Here the goal is a minimum direct gap of 1.139 eV for Mo2TeSe3 (P3m1), to within 0.004 eV, by adjusting the strain along [11-20] under uniaxial stress. I did the calculations with PBE+D3(BJ) in VASP. For this I'm restricted to runs at -1, -0.5, 0, +0.5 and +1 %.

At 0 % the first calculation gives 1.118 eV. The value is below the target, and with a single point I can't tell the direction, so I tried +1 % next, which gives 1.074 eV. A straight line through the last two runs reaches the target at about -0.48 %. The nearest setting I can use is -0.5 %, which gives 1.140 eV. That meets the target within the tolerance, after three runs.